At which strain along [11-20] under uniaxial stress does ZrSe2 (CdI2 type) reach a volume per atom of 23.324 Å³, to within 0.040 Å³? This is settled by LDA calculations run in SIESTA 5.4.2. Of all possible settings, only -4.5, -3, -1.5 and 0 % can be used in a run.

A first run is made at 0 % and gives 24.038 Å³. Current result is too high, and stretching a crystal usually gives it more volume. That points to -3 %, which comes out at 23.548 Å³.

Fitting a straight line to the last pair of runs points to about -4.4 %. At -4.5 %, the nearest setting on offer, the result is 23.309 Å³. That is within tolerance, so the search stops here.